### The elastic constant C44 of crystals of two elements and the choice of a candidate

Which of 13 crystals of two elements has an elastic constant C44 of 154.4 GPa, within 6.0 GPa? The elastic constant C44 is calculated with LDA in VASP, one candidate at a time. The volume per atom of every candidate is known from previous calculations and is tabulated as follows.

<table>
<tr><th>candidate</th><th>structure</th><th>volume per atom (Å³)</th></tr>
<tr><td>CuPd</td><td>CsCl type</td><td>12.6</td></tr>
<tr><td>Be5Pt</td><td>F-43m</td><td>8.5</td></tr>
<tr><td>GeTe</td><td>R3m</td><td>25.8</td></tr>
<tr><td>Cs2Te</td><td>antifluorite</td><td>53.7</td></tr>
<tr><td>Be5Co</td><td>F-43m</td><td>7.7</td></tr>
<tr><td>MgO</td><td>P4_2/mnm</td><td>12.0</td></tr>
<tr><td>NbGe</td><td>rock salt</td><td>17.2</td></tr>
<tr><td>AlCu3</td><td>Fm-3m</td><td>11.6</td></tr>
<tr><td>CaCl2</td><td>fluorite</td><td>23.2</td></tr>
<tr><td>HgH2</td><td>rutile</td><td>13.4</td></tr>
<tr><td>MgO</td><td>zinc blende</td><td>11.6</td></tr>
<tr><td>VCr</td><td>CsCl type</td><td>11.6</td></tr>
<tr><td>InN</td><td>zinc blende</td><td>15.1</td></tr>
</table>

For crystals of two elements, previous results indicate that the elastic constant C44 is mostly lower where the volume per atom is larger. Candidates are chosen accordingly.

The first candidate is MgO (zinc blende), whose elastic constant C44 comes out as 83.7 GPa.

Since the result is too low, Be5Co is chosen next for its smaller volume per atom of 7.7 Å³. The result is 153.6 GPa.

This crystal is the one sought, and the search ends here.